Search over biaxial strain in the (111) plane for a chosen Fermi velocity in AlRu (CsCl type)

The Fermi velocity of AlRu (CsCl type) is to be brought to 5.518 ×10⁵ m/s (tolerance 0.010 ×10⁵ m/s) by varying the biaxial strain in the (111) plane. Each run uses PBEsol in VASP 6.6.1. The calculations can be done at -1.5, -0.75, 0, +0.75 and +1.5 % and at no other settings.

Initial setting 0 %. Result: 5.671 ×10⁵ m/s.

Above target. To find the direction, a second run at -1.5 %: 5.782 ×10⁵ m/s.

The last two runs, joined by a straight line, put the target near +2.07 %. At +1.5 %, the nearest setting, the result is 5.514 ×10⁵ m/s.

That meets the target 5.518 ×10⁵ m/s within tolerance. Search stopped after three runs.

Each of the runs above appears in the following table, earliest first.

```
strain (%)  mean Fermi velocity (×10⁵ m/s)
0                                    5.671
-1.5                                 5.782
1.5                                  5.514
```